**Finding a crystal with a given extinction coefficient at 589 nm among crystals that contain silver**

The task is to find, among 13 crystals that contain silver, a crystal with an extinction coefficient at 589 nm of 1.31. The tolerance is 0.20. The calculations use PBEsol in VASP, one candidate at a time. Earlier calculations give the band gap of each candidate. The table lists them.

```
candidate    structure  band gap (eV)
CuAg            P4/mmm           0.00
VAgO3              R-3           1.30
CuAgHgSiSe4        I-4           0.00
AlGa2Ag3S6        P31c           0.98
NaAlAgBS4          I-4           2.25
Mg2GaAgS4        I-42m           2.06
CaAg2SiS4         I222           0.39
AgPt            P4/mmm           0.00
TiAlAg6           Pmm2           0.00
ScAgO2            R-3m           2.19
AlGaAg2Se4         I-4           0.65
MgAg2SnSe4         I-4           0.19
GaCd2AgO4         Aem2           0.00
```

Among crystals that contain silver, a larger band gap mostly goes with a lower extinction coefficient at 589 nm. Earlier results show this. We use it to choose the next candidate. We start with NaAlAgBS4. The calculation gives 0.00. The result is too low. The search moves to a smaller band gap. The next candidate is VAgO3, at 1.30 eV. It yields 1.61. Since the result is too high, the next candidate has a larger band gap. It is Mg2GaAgS4, whose band gap is 2.06 eV. The calculation gives 0.01. The search ends here without a match. The results so far, together with the rule that guided the search, place the wanted band gap between 1.30 eV and 2.06 eV. None of the untried candidates has a band gap in that range. The closest result was that of VAgO3, at 1.61.